Which of these 14 crystals that contain titanium has a formation energy of -0.2536 eV/atom, within 0.0500 eV/atom? To find out, we calculate the formation energy candidate by candidate, with r2SCAN-L in VASP.

Before starting, it helps to recall the mean nearest-neighbour distance of the candidates, known from earlier calculations:

```json
[
  {"candidate": "TiS2", "structure": "Fd-3m", "mean nearest-neighbour distance (Å)": 2.4240},
  {"candidate": "TiGaAu", "structure": "half-Heusler", "mean nearest-neighbour distance (Å)": 2.6301},
  {"candidate": "Ti3TaC4", "structure": "Pm-3m", "mean nearest-neighbour distance (Å)": 2.1863},
  {"candidate": "TiAlCu6", "structure": "Pmm2", "mean nearest-neighbour distance (Å)": 2.5391},
  {"candidate": "TiCu4Pt", "structure": "F-43m", "mean nearest-neighbour distance (Å)": 2.5281},
  {"candidate": "TiTaN", "structure": "P4/nmm", "mean nearest-neighbour distance (Å)": 2.2227},
  {"candidate": "TiMoN2", "structure": "P312", "mean nearest-neighbour distance (Å)": 2.1463},
  {"candidate": "Ti2InW", "structure": "P4/mmm", "mean nearest-neighbour distance (Å)": 2.7872},
  {"candidate": "Ti2AlW", "structure": "P4_2/mmc", "mean nearest-neighbour distance (Å)": 2.5631},
  {"candidate": "Ti2AlW", "structure": "P4/mmm", "mean nearest-neighbour distance (Å)": 2.7408},
  {"candidate": "MgTiN2", "structure": "P3m1", "mean nearest-neighbour distance (Å)": 2.0198},
  {"candidate": "TiCu4Ru", "structure": "F-43m", "mean nearest-neighbour distance (Å)": 2.5154},
  {"candidate": "HfTi2SiC4", "structure": "P3m1", "mean nearest-neighbour distance (Å)": 1.9880},
  {"candidate": "TiTa2Si2", "structure": "P4/mbm", "mean nearest-neighbour distance (Å)": 2.5055}
]
```

For crystals that contain titanium, earlier results suggest a simple trend: the mean nearest-neighbour distance and the formation energy tend to rise together, so a larger mean nearest-neighbour distance mostly means a higher formation energy. We let this trend guide the search.

We start the search with TiTa2Si2 and obtain -0.6344 eV/atom.

That lies below the target, so we look for a larger mean nearest-neighbour distance. The choice is Ti2AlW (P4/mmm), whose mean nearest-neighbour distance is 2.7408 Å, and the result is -0.2946 eV/atom.

Since this falls within the tolerance, this crystal is the answer, found after two runs.